The question was at which strain along [110] under uniaxial stress the volume per atom of ZrO2 (P4_2/nmc) would come to 10.97 Å³, with a tolerance of 0.01 Å³. Calculations with LDA in CP2K were used to answer it. Only the settings 0, +1, +2 and +3 % were accessible to the calculations.

We started at 0 %, which gave 10.77 Å³. The value at that point was too low. Since stretching a crystal usually gives it more volume, the next run used +2 %, which gave 10.90 Å³.

Drawing a straight line through the last two results gave about +3.1 % for the target. The run at +3 %, the nearest possible setting, gave 10.98 Å³. This was within the tolerance, and the search ended there.

All runs made so far are collected in the following table in the order they were carried out.

```
strain (%)  volume per atom (Å³)
0                          10.77
2                          10.90
3                          10.98
```